At which pressure does the band gap of VPb2Se2ClO8 (P2_1) come to 1.31 eV, within 0.02 eV? The question was answered with PBE calculations carried out in Quantum ESPRESSO 7.5. Each structure entered these calculations after a prior relaxation with r2SCAN. Runs are available at 0, 2, 4 and 6 GPa and at no other settings, which means the setting in question can only be one of these.

Starting at 4 GPa, the calculation gives 1.16 eV. The result falls short of the target, and a second point is needed to tell which way to move. At 6 GPa, the value is 1.08 eV. Drawing a straight line through the two most recent points puts the target at roughly 0.2 GPa, and the run at 0 GPa, the nearest available setting, yields 1.38 eV. From a straight line through the last two runs, the target should be reached at about 1.4 GPa. The next run is therefore made at 2 GPa, the nearest setting available, and gives 1.26 eV. The settings 0 GPa and 2 GPa sit next to each other and their results enclose 1.31 eV, but both fall outside the tolerance. Of the two, 2 GPa comes closest, at 1.26 eV. A straight line drawn between the results meets the target at roughly 1.2 GPa.

The following table gathers these runs, ordered as they were performed.

| pressure (GPa) | band gap (eV) |
|---|---|
| 4 | 1.16 |
| 6 | 1.08 |
| 0 | 1.38 |
| 2 | 1.26 |